Among 11 crystals that contain gallium, we looked for a density of 3.6 g/cm³, within 0.1 g/cm³. The density was computed with PBE+D3(BJ) in GPAW for one candidate at a time.

The mean atomic mass of each candidate is known and given in the table.

| candidate | structure | mean atomic mass (u) |
|---|---|---|
| Ga5InTe6 | Cm | 102.4 |
| Ga4SbAsP2 | Pm | 67.2 |
| GaCuCl4 | P2/m | 45.8 |
| Al7GaTe3Se3S2 | Pm | 58.9 |
| GaCuI4 | P2/m | 106.8 |
| GaInBi2 | P-4m2 | 150.6 |
| GaCuBr4 | P2/m | 75.5 |
| Al2Ga5InS8 | P3m1 | 48.4 |
| GaIn3Se4 | P3m1 | 91.3 |
| GaAuCl4 | Cmmm | 68.1 |
| GaInSeS | P6_3mc | 73.9 |

Earlier results for crystals that contain gallium show that those with a higher mean atomic mass mostly have a higher density. We used this to guide the choice.

We began with GaCuBr4, which gives 5.1 g/cm³. The value is too high. The next candidate, GaCuCl4, has a lower mean atomic mass of 45.8 u and gives 3.6 g/cm³. GaCuCl4 meets the target with 3.6 g/cm³, after two runs.